Which of 12 crystals that contain oxygen has a density of 4.9 g/cm³, within 0.3 g/cm³? The candidates are calculated one by one with PBE in the unnamed code. Prior to the search, the mean atomic mass of each candidate is known. These values are given below.

| candidate | structure | mean atomic mass (u) |
|---|---|---|
| In3O | Cu3Au type | 90 |
| Ca3O | I4/mmm | 34 |
| LaNb2O2 | Pmmm | 71 |
| TlO2 | P6/mmm | 79 |
| HfO2 | P1 | 70 |
| SnBiO2 | P6/mmm | 90 |
| MgZn3O4 | P-43m | 36 |
| IrO | NiAs type | 104 |
| Si4O | Pmmm | 26 |
| Ga4O | P-6m2 | 59 |
| Rh2O | P6_3/mmc | 74 |
| FeO | R-3m | 36 |

In earlier results for crystals that contain oxygen, the mean atomic mass and the density mostly rise together: a higher mean atomic mass goes with a higher density. This is used to select candidates.

A first calculation for Ca3O yields 2.1 g/cm³. Since the value is too low, a candidate with a higher mean atomic mass follows, namely Ga4O with 59 u. The calculation gives 5.5 g/cm³. With the value too high, MgZn3O4 is chosen next for its lower mean atomic mass of 36 u. Its result is 4.8 g/cm³. The search is complete, since this crystal meets the target, 4.9 g/cm³.